### Tuning the density of Al3In3As4N2 (P3m1) by pressure

At which pressure does the density of Al3In3As4N2 (P3m1) come to 4.815 g/cm³, within 0.005 g/cm³? We answer this with PET-OMat-S calculations in UPET 0.3.1. Runs are available at 0, 0.5, 1 and 1.5 GPa and at no other setting.

A first calculation at 1.5 GPa gives 4.917 g/cm³. The value so far is too high. Since pressure raises the density, the search moves to 0.5 GPa, which gives 4.849 g/cm³. Drawing a straight line through the last two results places the target near 0.00 GPa. We take 0 GPa, the nearest setting we can use, and obtain 4.813 g/cm³. That meets the target of 4.815 g/cm³ within the tolerance, and the search stops after three runs.